At which biaxial strain in the (100) plane does the in-plane stress of KLaSn2O6 (P4/mmm) come to 4.1 GPa, within 0.5 GPa? Runs with PBEsol in VASP were made to find out. Only the settings -1.6, -0.8, +0.8 and +1.6 % were available for the runs.

At -1.6 %, the first run gave -6.0 GPa.

With the value so far too low, the search moved to the side indicated by the physics, because more stretching needs more tensile stress. The run at +0.8 % gave 2.6 GPa.

The right way, but not far enough: a run at +1.6 %, further along, gave 5.0 GPa.

Between the neighbouring settings +0.8 % and +1.6 % the result passed through 4.1 GPa, but no available setting came within the tolerance. The closest result, 5.0 GPa, came from +1.6 %. A linear estimate put the crossing at about +1.30 %.